Calculations with PET-MAD-S 1.6 in UPET determine the biaxial strain in the (0001) plane at which Ta2C (CdI2 type) has a density of 15.266 g/cm³, to within 0.020 g/cm³. Runs are available only at -1.5, -1, -0.5 and 0 %.

The first run, at -1 %, gives 15.171 g/cm³. Current result: too low. Because stretching a crystal usually lowers its density, the search moves to -1.5 %. Result: 15.272 g/cm³. This is within tolerance. The search ends. Interpolating between the runs gives about -1.470 % for exactly 15.266 g/cm³.